Calculations with PBEsol in the unnamed plane-wave code were used to find the strain along [0001] under uniaxial stress at which the mean nearest-neighbour distance of Al5Cu (P-3m1) is 2.6960 Å, within 0.0008 Å. Only -4.5, -3, -1.5 and 0 % can be run, and nothing in between.

A first run at -1.5 % yields 2.6944 Å.

The value so far is too low. Since stretching a crystal usually moves its atoms apart, the next setting to try is 0 %, which gives 2.6963 Å. The target was 2.6960 Å, and this result is within the tolerance, which ends the search.